Which share of Ge replaced by Sn gives SiGe3O8 (P2/m) a Debye temperature of 843.8 K, within 10.0 K? We address this with r2SCAN calculations in the unnamed plane-wave code. Calculations are available only at 0, 33.3, 66.7 and 100 %.

We begin with 100 %, which gives 619.3 K. The opening run, at an extreme setting, returns too low a value. This leaves settings on one side only. With 33.3 %, the result is 757.4 K. The previous step helped but did not reach the target. We extend to 0 %, which gives 846.7 K. The search is complete after three runs, as this result lies within the tolerance.

All runs are listed below in the order in which they were made.

| share replaced (%) | elastic Debye temperature (K) |
|---|---|
| 100 | 619.3 |
| 33.3 | 757.4 |
| 0 | 846.7 |